For InP (zinc blende), the question was which share of P replaced by N would bring the maximum zone-centre vibration frequency to 380 cm⁻¹, within 10 cm⁻¹. Runs with MACE-MPA-0 in MACE were made to settle it. The available settings were 0, 25, 50, 75 and 100 %, and no calculations were made between or beyond them.

Starting at 0 %, we found 312 cm⁻¹. With the first run at the end of the available range and its result too low, every remaining candidate lay on one side. We took 50 % next and obtained 418 cm⁻¹. Treating the last two results as lying on a straight line gave an estimate of about 32 %, so the next run was made at 25 %, yielding 385 cm⁻¹. This was within the tolerance of the target, and the search ended after three runs.